Among 14 crystals of two elements, one with a Debye temperature of 912.5 K, within 30.0 K, was sought. The Debye temperature was calculated for one candidate at a time with VASP 6.6.1 at the r2SCAN+SOC level.

The mean atomic mass, already known for each candidate, is listed in the following table.

| candidate | mean atomic mass (u) |
|---|---|
| ScIn3 (Cu3Au type) | 97 |
| InSb (wurtzite) | 118 |
| Ge3As4 (P-43m) | 74 |
| InN (rock salt) | 64 |
| YBi (rock salt) | 149 |
| AlF3 (ReO3 type) | 21 |
| TaAs (I4_1md) | 128 |
| Si3As4 (P-43m) | 55 |
| ScN (rock salt) | 29 |
| InAs (wurtzite) | 95 |
| ScF3 (ReO3 type) | 25 |
| TaP (I4_1md) | 106 |
| AlN (rock salt) | 20 |
| YPt3 (Cu3Au type) | 169 |

Among crystals of two elements, a higher mean atomic mass has mostly been found together with a lower Debye temperature in earlier results. The choice of the next candidate is guided by this.

1. The search was started with InN. Its Debye temperature was found to be 514.6 K.
2. The value falls short of the target. Accordingly, AlN, whose mean atomic mass is lower at 20 u, was calculated next and yielded 1243.2 K.
3. Drawing a straight line through the previous two results pointed to a mean atomic mass of about 40 u. Among those left, ScN (29 u) was closest. Its result was 915.7 K.

For ScN, 915.7 K was obtained, which lies within the tolerance. The search was thus completed after three runs.